Among 11 films that contain zinc, which one has an electron affinity of 4.556 eV, within 0.040 eV? We calculate the electron affinity one candidate at a time with PBEsol in ABINIT.

The earlier calculations give us the band gap of every candidate, as the table shows:

```
candidate            crystal structure                     film  band gap (eV)
InGaZnO4(11-20)                    R3m                    8.3 Å          1.364
ZnTe(110)                  zinc blende                    8.6 Å          1.841
ZnSe(110)                            –  10 Å, Se at the surface          1.786
Mg2Zn5Cd3O10(11-20)                  –   8 Å, Mg at the surface          1.136
ZnCdO2(11-20)                        –   8 Å, Cd at the surface          0.732
ZnHg4Se5(11-20)                    R3m                    6.4 Å          0.850
Zn2SeO(110)                          –    8 Å, O at the surface          0.495
HfZn2SnO6(010)                  P2_1/c                   10.7 Å          1.782
ZnHgO2(11-20)                     P3m1                    5.0 Å          1.509
Zn5Cd3Sn2O10(11-20)                  –   8 Å, Sn at the surface          1.352
Zn5Se3S2(110)                        –   10 Å, S at the surface          1.755
```

For films that contain zinc, earlier results show that the band gap and the electron affinity mostly move in opposite directions, with a larger band gap going along with a smaller electron affinity, and that guides the search.

1. The first calculation is for Mg2Zn5Cd3O10(11-20), and the result is 4.500 eV.
2. The value is too low. The next choice is therefore ZnHg4Se5(11-20), which has a smaller band gap of 0.850 eV, and its result is 4.519 eV.

So this is the crystal we were looking for.